Calculations with LDA, performed in SIESTA 5.4.2, are used to determine the biaxial strain in the (001) plane at which MnFe2Ni5 (C222) attains a maximum atomic spin moment of 2.925 μB, within 0.020 μB. Before these calculations, the structures had been relaxed with PBEsol. Runs are restricted to the settings 0, +1, +2 and +3 %.

The first run, at 0 %, gives 2.612 μB.

The value from the first run was too low, and that run already used an extreme setting. So the search can only go one way. +2 % comes next and gives 2.825 μB.

A linear estimate from the last two runs places the target near +2.9 %. The closest available setting is +3 %, which gives 2.920 μB.

As this is within the tolerance of the target value, no further runs were made. The search required three runs.